## Worked example: searching films with (110) faces that contain phosphorus for a target electron affinity

Let us find, among 11 films with (110) faces that contain phosphorus, one whose electron affinity is 3.22 eV within 0.06 eV. We calculate the candidates one by one with PBE0@PBE in GPAW 26.7.0. Before these calculations, the crystal structures had been relaxed with PBEsol. Earlier calculations give the band gap for each candidate, as listed here.

| candidate | crystal structure | film | band gap (eV) |
|---|---|---|---|
| Ga5As2P3(110) | – | 10 Å, As at the surface | 2.05 |
| In2SbP(110) | – | 8 Å, Sb at the surface | 1.74 |
| ZnGeP2(110) | I-42d | 5.8 Å | 1.42 |
| In2PN(110) | – | 8 Å, N at the surface | 0.84 |
| GaInP2(110) | Pmn2_1 | 3.6 Å | 1.49 |
| ZnSnP2(110) | I-42d | 6.0 Å | 1.31 |
| GaP(110) | zinc blende | 7.7 Å | 2.53 |
| AlGaInSb2P(110) | C222_1 | 11.5 Å | 1.94 |
| In2AsP(110) | – | 8 Å, As at the surface | 2.44 |
| AlP(110) | zinc blende | 5.8 Å | 1.71 |
| InP(110) | zinc blende | 10.4 Å | 2.29 |

Among films with (110) faces that contain phosphorus, a larger band gap has mostly gone with a smaller electron affinity in earlier results, which tells us where to look.

1. The first candidate is In2PN(110). Its electron affinity comes out as 4.81 eV.
2. Too high a result points to a larger band gap, and AlGaInSb2P(110), at 1.94 eV, is calculated next, yielding 3.06 eV.
3. A linear estimate from the last two results suggests a band gap of roughly 1.84 eV. We take In2SbP(110), whose band gap of 1.74 eV is nearest, and get 3.17 eV.

That matches the target of 3.22 eV, so the search ends with this crystal.